### Search over biaxial strain in the (001) plane for the density of Al7Cu (C2/m)

Al7Cu (C2/m), density. Want 3.440 g/cm³, within 0.006 g/cm³. Will scan biaxial strain in the (001) plane. PET-OMat-S calculations in UPET. Settings are limited to -3.6, -2.4, -1.2 and 0 %. Other values cannot be run.

First calculation at 0 % gives 3.330 g/cm³. So far the value is too low. We know that stretching a crystal usually lowers its density. That points to −1.2 %, which gives 3.371 g/cm³. By a straight line through the last two points, the target lies at about −3.2 %. The run at −3.6 %, the closest setting available, gives 3.444 g/cm³. Close enough to 3.440 g/cm³. Search done after three runs.